The question is at which share of Si replaced by Sn the mean nearest-neighbour distance of SiO2 (Fd-3m) comes to 1.780 Å, within 0.020 Å. It was answered by calculations with rigid-ion Morse using LAMMPS 22 Jul 2025. The settings available for the runs are limited to 0, 25, 50, 75 and 100 %.

At 100 %, the first calculation yielded 1.918 Å. Since the first run, at the outermost setting, gave too high a value, only one direction was left open. Accordingly, 75 % was examined next, and 1.787 Å was obtained. As this falls within the tolerance, no further settings were examined.